### Pressure as a means of fixing the volume per atom of ZrO2 (fluorite)

Target: a volume per atom of 10.72 Å³ ± 0.02 Å³ for ZrO2 (fluorite). Parameter varied: pressure. Method: PBEsol, SIESTA. Calculations can be carried out at the following settings only: 0, 2.5, 5, 7.5 and 10 GPa.

First setting: 0 GPa. Result: 10.93 Å³. At this stage the result is too high, and pressure lowers the volume per atom. Setting 2.5 GPa is therefore run next. It gives 10.82 Å³. The last two runs, joined by a straight line, place the target at about 4.8 GPa. At 5 GPa, the nearest setting available, the result is 10.72 Å³. The result agrees with the target of 10.72 Å³ to within the tolerance, so the search is complete after three runs.